### Tuning the in-plane stress of AlCuTe2 (I-42d) by adjusting the biaxial strain in the (001) plane

The aim here is to find the biaxial strain in the (001) plane at which AlCuTe2 (I-42d) has an in-plane stress of 1.7 GPa, give or take 0.2 GPa, using calculations with HSE06 in VASP 6.6.1. The choice is limited, as the calculations can be carried out only at -3, -1.5, +1.5 and +3 %.

We begin at +1.5 %, which yields 0.9 GPa.
So far the value is too low. Since more stretching needs more tensile stress, the next setting to try is +3 %, which gives 1.8 GPa.
That lies within the tolerance, and no further runs are needed.